The search varies the biaxial strain in the (010) plane until the mean nearest-neighbour distance of ZnPdO2 (Pmna) matches 2.0291 Å within 0.0010 Å, using MACE-MPA-0 in MACE 0.3.16. Only the settings -2, -1, 0, +1 and +2 % are available for this search.

At 0 %, the first calculation gives 2.0379 Å. The current value is too high. It is known that stretching a crystal usually moves its atoms apart. This points the search to -2 %, and the run there gives 2.0264 Å. The target lies between the results at -2 % and 0 %, so the next run uses -1 %, which lies between them. It gives 2.0320 Å. Between the neighbouring settings -2 % and -1 % the result passes 2.0291 Å, yet neither setting reaches the tolerance. The search reports -2 % as the closest, with 2.0264 Å, and estimates from a straight line that the target lies at about -1.5 %.

The table below lists every run described above, in the order of execution.

| strain (%) | mean nearest-neighbour distance (Å) |
|---|---|
| 0 | 2.0379 |
| -2 | 2.0264 |
| -1 | 2.0320 |